Adjusting strain along [0001] under uniaxial stress to reach a target volume per atom in CdHgTeSe (R3m)

The aim is to find the strain along [0001] under uniaxial stress at which the volume per atom of CdHgTeSe (R3m) reaches 31.344 Å³, within 0.010 Å³, using PBEsol calculations in the unnamed code. For now, the runs are limited to the settings -1, -0.5, 0, +0.5 and +1 %.

The first run, at 0 %, gives 31.400 Å³. At present the value is too high. Physics tells us that stretching a crystal usually gives it more volume, so −1 % comes next. Its result is 31.279 Å³. A straight line through the last two runs reaches the target at about −0.46 %. The nearest available setting is −0.5 %, which gives 31.339 Å³. This lies within the tolerance, so the search ends here.